Candidates: 10 films with (11-20) faces. The electron affinity of each is calculated in turn with HSE06 in VASP until one reaches 4.1 eV within 0.1 eV. The geometries used here come from an earlier relaxation with PBE. Candidate band gaps from earlier calculations are tabulated below.

```
candidate         crystal structure    film  band gap (eV)
Cs2O(11-20)                    R-3m   8.5 Å          1.374
NaAgBrCl(11-20)                 R3m   8.3 Å          3.770
LaCuO2(11-20)                  R-3m   7.7 Å          3.423
BeTe(11-20)                wurtzite  12.0 Å          3.033
Al3GaAs3P(11-20)                R3m  10.0 Å          1.520
GeSnTeSe(11-20)                 R3m   6.3 Å          0.914
In3SbP2(11-20)                 P3m1   4.4 Å          2.196
InCuTe2(11-20)                 P3m1   8.8 Å          0.943
TiSiC2(11-20)                  P3m1   6.4 Å          1.702
Sn3Te2Se(11-20)               P-3m1   8.9 Å          1.007
```

For films with (11-20) faces, earlier results show that those with a larger band gap mostly have a smaller electron affinity. The next candidate is chosen on this basis. Starting with LaCuO2(11-20), the calculated electron affinity is 1.3 eV. The result is below the target, so the next candidate has a smaller band gap: GeSnTeSe(11-20), at 0.914 eV. It gives 4.1 eV. This crystal is the one sought. The search is complete.